Of 8 crystals of space group I-4, which reaches a maximum zone-centre phonon frequency without LO shift of 355 cm⁻¹ (tolerance 8 cm⁻¹)? Each candidate is calculated in turn with PET-MAD-S 1.6+D3(BJ) in UPET.

Known bulk modulus per candidate, taken from previous calculations:

| candidate | bulk modulus (GPa) |
|---|---|
| GaCu2BSe4 | 76.73 |
| AlGa4P5 | 81.70 |
| Ga4InAs5 | 62.92 |
| Mg2SiSnN4 | 153.95 |
| AlGa4Sb5 | 51.64 |
| Ga4SbAsP2 | 68.27 |
| InAsS4 | 23.52 |
| AlGa4As5 | 68.16 |

For crystals of space group I-4, bulk modulus and maximum zone-centre phonon frequency without LO shift have mostly risen together in earlier results: a higher bulk modulus, a higher maximum zone-centre phonon frequency without LO shift. Candidates are picked accordingly.

Starting with Ga4InAs5, the maximum zone-centre phonon frequency without LO shift comes out as 259 cm⁻¹. Since the value is below the target, AlGa4P5 follows, with its higher bulk modulus of 81.70 GPa. It gives 433 cm⁻¹. The last two results, joined by a straight line, place the target near a bulk modulus of 73.28 GPa. Of the remaining candidates, GaCu2BSe4 (76.73 GPa) is closest. Result 521 cm⁻¹. The result for GaCu2BSe4 moved away from the target, against the rule of thumb. The bulk modulus is not all that counts. Since the value is above the target, AlGa4As5 follows, with its lower bulk modulus of 68.16 GPa. It gives 353 cm⁻¹. This crystal meets the target within tolerance, found after four runs. End of search.